The target is a mean nearest-neighbour distance of 1.9908 Å, with a tolerance of 0.0200 Å. There are 15 crystals that contain aluminium to choose from. We calculate them one at a time, with HSE06 in the unnamed code. Here are the candidates with their mean atomic mass. These values are known in advance.

| candidate | structure | mean atomic mass (u) |
|---|---|---|
| TiNbAl2 | P4/mmm | 49 |
| AlWSe4 | C2/m | 88 |
| Al3Co2Ru | P4/mmm | 50 |
| Al8CoNi3 | Pm-3m | 38 |
| Al2Ni | antifluorite | 38 |
| AlGa2Ag3O6 | C2/m | 49 |
| Sc3AlN4 | Amm2 | 27 |
| AlAgSeS | I2_12_12_1 | 61 |
| Al3GaP2N2 | I4/mmm | 30 |
| Y3Sc2AlN6 | C2/m | 39 |
| ScAl3N4 | Amm2 | 23 |
| Al2AgAuS4 | I-4 | 61 |
| Hf2AlN | R-3m | 99 |
| AlWO4 | C2/m | 46 |
| AlNiCuIr | Pmmm | 85 |

For crystals that contain aluminium, a higher mean atomic mass mostly goes with a larger mean nearest-neighbour distance. Earlier results show this. It helps us pick the next candidate. The first candidate is Y3Sc2AlN6. Its mean nearest-neighbour distance comes out as 2.2268 Å. The value lies above the target. The next candidate should have a lower mean atomic mass. ScAl3N4 has 23 u, and it gives 1.8957 Å. A straight line through the last two results puts the target at a mean atomic mass of about 28 u. Of the remaining candidates, Sc3AlN4 comes nearest (27 u), and it gives 1.9946 Å. The target is reached with Sc3AlN4. Its calculated value is 1.9946 Å. We used three runs in total.